Among 13 crystals that contain hydrogen, one with a band gap of 7.202 eV to within 0.300 eV was sought. Candidates were calculated one at a time with LAK in VASP. Structural relaxation had been carried out separately with r2SCAN, prior to the calculations reported here.

The table that follows gives the mean atomic mass of each candidate, known in advance.

| candidate | mean atomic mass (u) |
|---|---|
| GaHO2 (Pmn2_1) | 26 |
| NaHSO4 (P2_1/c) | 17 |
| BaGeH2O4 (I-42d) | 34 |
| BaCaGe2H4O8 (I-4) | 28 |
| Ga2PbH2 (P-3m1) | 70 |
| SrGaSiH (P3m1) | 47 |
| InHO2 (Pmn2_1) | 37 |
| HfTiV4H8 (I-4) | 31 |
| CaMgHN (I4_1md) | 20 |
| BaSrH3Se6N (P-62c) | 60 |
| SnP2H5CI3 (Amm2) | 48 |
| CaGeH2O4 (I-42d) | 22 |
| AlHO2 (Pmn2_1) | 15 |

The choice of candidates was guided by earlier results for crystals that contain hydrogen, in which those with a higher mean atomic mass mostly show a smaller band gap. Calculation starts with InHO2, which gives 2.806 eV. Since the value falls short, a candidate with a lower mean atomic mass comes next. That is AlHO2 (15 u), which gives 7.258 eV. This crystal is therefore the one sought, and the search ends here.